### The volume per atom across crystals that contain caesium: looking for a given value

The goal is to find which of 12 crystals that contain caesium has a volume per atom of 16.379 Å³, within 1.000 Å³. The volume per atom is calculated with PET-OMat-S in UPET, one candidate at a time.

The table below shows the known mean atomic mass of each candidate.

| candidate | structure | mean atomic mass (u) |
|---|---|---|
| Cs2AgSbCl6 | Fm-3m | 70.8 |
| Cs2NaInF6 | Fm-3m | 51.8 |
| CsCu4As3 | P4/mmm | 76.5 |
| CsBr | CsCl type | 106.4 |
| CsLaCl4 | R-3m | 68.9 |
| Cs3Sb2Cl9 | P-3m1 | 68.7 |
| CsAu2Cl3 | Cmcm | 105.5 |
| CsBaI3 | cubic perovskite | 130.2 |
| CsB2C6 | Amm2 | 25.2 |
| CsBC7 | Amm2 | 25.3 |
| Cs3As2I9 | P-3m1 | 120.8 |
| CsRbNi2Cl6 | P-6m2 | 54.8 |

Among crystals that contain caesium, a higher mean atomic mass mostly goes with a larger volume per atom. This is known from earlier results. It helps us choose the next candidate.

First, CsBaI3 is calculated. The result is 62.638 Å³.

The last result is above the target. So I looked for a lower mean atomic mass. CsB2C6 has a mean atomic mass of 25.2 u and gives 15.851 Å³.

This crystal meets the target. No further candidates need to be checked.